Screening of crystals of three elements for a target volume per atom

The question is which of 13 crystals of three elements has a volume per atom of 16.146 Å³, within 0.700 Å³. The volume per atom is calculated for one candidate at a time with r2SCAN in VASP 6.6.1.

For all candidates the mean atomic mass is available in advance. It is listed below.

| candidate | structure | mean atomic mass (u) |
|---|---|---|
| LuAgO2 | R-3m | 78.7 |
| BaVO3 | cubic perovskite | 47.3 |
| Ca2HfSe4 | I4/mmm | 82.1 |
| BaTiSe3 | Amm2 | 84.4 |
| RbMnH3 | cubic perovskite | 28.7 |
| VMoGe4 | Cmme | 72.9 |
| Ca4ZnO5 | I4/mmm | 30.6 |
| LaTaSe4 | Cmc2_1 | 106.0 |
| Si3SnC4 | Amm2 | 31.4 |
| RbZnBi | P4/nmm | 119.9 |
| Zr3Hf2C5 | R-3m | 69.1 |
| GaHgTe2 | I4/mcm | 131.4 |
| Ta2WN3 | P-6 | 98.0 |

The selection relies on a trend found earlier for crystals of three elements: a higher mean atomic mass mostly accompanies a larger volume per atom.

For Zr3Hf2C5, the first candidate, the calculation gives 12.824 Å³. Since the value is too low, the search moves to a higher mean atomic mass and takes Ca2HfSe4 (82.1 u), which yields 27.900 Å³. By a linear estimate, the target corresponds to a mean atomic mass of about 72.0 u. The candidate nearest to this, VMoGe4 at 72.9 u, yields 14.773 Å³. A straight line through the last two results places the target at a mean atomic mass of about 73.9 u. Of the remaining candidates, LuAgO2 comes nearest (78.7 u), and it gives 15.695 Å³. The crystal thus meets the target of 16.146 Å³, and no further candidate is examined.